Candidates: 10 crystals of space group R-3m. Wanted: a density of 5.62 g/cm³, allowing 0.20 g/cm³. Each is calculated in turn with LDA in SIESTA.

Candidates with their known mean atomic mass:

```
candidate  mean atomic mass (u)
AgBiO2                     87.2
Sc3InN4                    38.2
Sc2Te2Se                   84.8
Ge2SeS                     64.1
Ta2WB6                     67.8
TaNbGe2                   104.8
NbMo                       94.4
Sc3GaN4                    32.6
MgSn                       71.5
Sc3AlN4                    27.2
```

In earlier results for crystals of space group R-3m, a higher density was mostly found together with a higher mean atomic mass. This steers the choice.

The first crystal calculated is Sc3AlN4, giving 4.42 g/cm³. That is below the target. Moved to a higher mean atomic mass with Sc3InN4, at 38.2 u. Result: 5.62 g/cm³. Match found: this is the crystal that was looked for. Search closed.